Among 11 films with (11-20) faces, a crystal is sought whose ionisation energy is 5.45 eV, within 0.04 eV. Each candidate is calculated in turn with r2SCAN+D3(BJ), using VASP 6.6.1. The crystal structures had been relaxed beforehand with a different method, r2SCAN. Earlier calculations give the band gap of each candidate, listed below.

| candidate | crystal structure | film | band gap (eV) |
|---|---|---|---|
| GaInSbP(11-20) | P3m1 | 6.3 Å | 0.50 |
| Zn2TeSe(11-20) | P3m1 | 4.2 Å | 3.20 |
| ZnHgSeS(11-20) | R3m | 8.1 Å | 1.55 |
| In2SbAs(11-20) | R3m | 4.5 Å | 1.56 |
| Hg2TeS(11-20) | R3m | 8.8 Å | 1.00 |
| AlInSbP(11-20) | R3m | 8.5 Å | 1.39 |
| Al2SbP(11-20) | P3m1 | 18.4 Å | 1.00 |
| Ga2InSbAs2(11-20) | P3m1 | 4.3 Å | 1.67 |
| MgGeN2(11-20) | R3m | 4.8 Å | 0.99 |
| AlGaSbAs(11-20) | R3m | 4.2 Å | 1.81 |
| CsSbF6(11-20) | R-3 | 11.3 Å | 6.22 |

Previous calculations on films with (11-20) faces show a tendency for the ionisation energy to be higher when the band gap is larger, and this informs the selection.

For the first candidate, Zn2TeSe(11-20), the ionisation energy is found to be 6.04 eV. This is too high, so a crystal with a smaller band gap is taken next: AlGaSbAs(11-20), whose band gap is 1.81 eV. It gives 5.43 eV. With the target at 5.45 eV, this result is close enough, and the search concludes with this crystal.